The goal is a formation energy of -0.5374 eV/atom, with a tolerance of 0.0400 eV/atom. We go through 13 crystals that contain aluminium one at a time and calculate the formation energy with PBEsol in GPAW 26.7.0.

From earlier calculations, the volume per atom of every candidate is already known:

| candidate | volume per atom (Å³) |
|---|---|
| TaNbAl4 (P2) | 16.297 |
| TiAl3 (Cu3Au type) | 15.439 |
| TaNb2Al2W3 (C2) | 16.063 |
| AlHO2 (Pnma) | 7.377 |
| TaAl3 (P4/mmm) | 16.473 |
| Al4NiAg3 (R3) | 15.134 |
| AlH2F (P4/mmm) | 10.562 |
| ZnAl (Cm) | 15.307 |
| Ta6AlSiC4 (P-6m2) | 12.883 |
| ScAl3Ni2 (P-3m1) | 14.272 |
| Al2InSb3 (I-4m2) | 30.708 |
| Al2Ru (I4/mmm) | 13.736 |
| ZrHfAlFe (F-43m) | 16.406 |

The search draws on earlier results for crystals that contain aluminium, which show that a larger volume per atom mostly comes with a higher formation energy.

The search begins with TaAl3. Its formation energy comes out at -0.1030 eV/atom.

Too high, so we turn to Ta6AlSiC4, whose volume per atom of 12.883 Å³ is smaller. It gives -0.6202 eV/atom.

We next calculate Al2Ru, whose volume per atom of 13.736 Å³ lies nearest to the estimate of about 13.458 Å³ from a straight line through the last two results. It gives -0.6465 eV/atom.

The result for Al2Ru moves away from the target, against the rule of thumb, so the volume per atom does not decide the outcome alone. The search continues. Since the value is too low, the next choice is ScAl3Ni2, with a larger volume per atom of 14.272 Å³. The calculation returns -0.5350 eV/atom.

The search therefore ends with this crystal as the one sought.